For HfPtSe4 (P2/m), which biaxial strain in the (100) plane gives a strain normal to the plane of −1.4 % within 0.3 %? Calculations with rev-vdW-DF2 in CP2K 2026.2 answer this. Results can be obtained only for -3, -1.5, +1.5 and +3 %.

At +3 %, the first calculation gives −3.0 %. It is known that a crystal that is stretched in a plane usually gets thinner across it. The value is too low, so +1.5 % is the next setting. It gives −1.4 %. That meets the target of −1.4 % within the tolerance. No further runs are needed.